Target: a shear modulus of 16 GPa, give or take 1 GPa. Candidates: 9 crystals that contain tin. Method: MACE-MPA-0 in MACE 0.3.16, one crystal per run.

Here is the mean nearest-neighbour distance of each candidate, known from earlier calculations:

| candidate | mean nearest-neighbour distance (Å) |
|---|---|
| Mn3Al3IrSn (P-6m2) | 2.6180 |
| LiPdSn2 (Heusler) | 2.9507 |
| V3Mn3Sn2 (Pm) | 2.5042 |
| LiPd2Sn (Heusler) | 2.7489 |
| SnPb3O6 (R-3) | 2.2111 |
| NiSnSb (half-Heusler) | 2.7682 |
| Au3Pd5Sn8 (Pm) | 2.7725 |
| InCuSn2 (P-6m2) | 2.7867 |
| InSnBrO3 (Pmmm) | 2.1540 |

For crystals that contain tin, earlier results point one way: a larger mean nearest-neighbour distance mostly comes with a lower shear modulus. The choice of candidate follows this.

The first run, for LiPd2Sn, gives 29 GPa.

Above target. Next is LiPdSn2, with a larger mean nearest-neighbour distance of 2.9507 Å. Result: 13 GPa.

Too low. So next a crystal with a smaller mean nearest-neighbour distance: InCuSn2, whose mean nearest-neighbour distance is 2.7867 Å. It gives 12 GPa.

That is further off, although the mean nearest-neighbour distance of InCuSn2 pointed the other way. So the mean nearest-neighbour distance is only a guide. The search continues. Since that is too low, we pick a crystal with a smaller mean nearest-neighbour distance, namely NiSnSb at 2.7682 Å. It gives 15 GPa.

That fits, so the search stops with this crystal after four runs.